Crystals that contain selenium screened for a given effective electron mass

The question was which of 12 crystals that contain selenium would give an effective electron mass of 0.64 mₑ, with a tolerance of 0.02 mₑ. Candidates were calculated one after the other with r2SCAN in VASP 6.6.1.

We started from the minimum direct gap of the candidates, which earlier calculations had already provided, as given below.

```
candidate         minimum direct gap (eV)
MgGa2Se4 (I-42m)                    1.680
Sr2CaSe3 (P-3m1)                    3.281
Na4SeSO8 (F222)                     4.668
GeSe2 (I-42d)                       2.231
Ba3SeS2 (P-3m1)                     2.614
BeSe (P4_2/mnm)                     3.876
Ga2HgSe4 (I-4)                      1.381
Cd4Te3Se (P3m1)                     0.818
Ge2Se3S (C2)                        2.269
Zn5Te2Se3 (Imm2)                    1.342
Zn6Se5S (Cm)                        1.923
MgZnTeSe (P3m1)                     1.003
```

We used a trend seen in earlier results for crystals that contain selenium: a larger minimum direct gap mostly went with a larger effective electron mass.

The search began with Ba3SeS2. Its effective electron mass was calculated as 0.44 mₑ. The value fell short of the target, so the search turned to a crystal with a larger minimum direct gap, Sr2CaSe3 at 3.281 eV. The result was 0.39 mₑ. Against expectation from the rule of thumb, the value for Sr2CaSe3 moved away from the target, so other factors besides minimum direct gap played a part. The search was continued. With the result too low, we chose Na4SeSO8, whose minimum direct gap of 4.668 eV was larger. Its calculation gave 0.65 mₑ. This was the crystal we had been looking for, and the search ended there.